Uniaxial stress of Ta2Nb3C5 (Immm) as a function of strain along [100] under uniaxial stress

Calculations with PBEsol in VASP were used to find the strain along [100] under uniaxial stress giving Ta2Nb3C5 (Immm) a uniaxial stress of 8.0 GPa, within 0.8 GPa. No runs were possible between or beyond the listed settings, which were -1.5, -0.75, +0.75 and +1.5 %.

The first run, at -1.5 %, gave -8.0 GPa.

Because more stretching needs more tensile stress and the value so far was too low, the setting +0.75 % was tried next. It gave 3.9 GPa.

The last two runs, joined by a straight line, met the target near +1.53 %. The next run used +1.5 %, as near as was available, and gave 7.6 GPa.

The result fell within the tolerance, and no further runs were needed.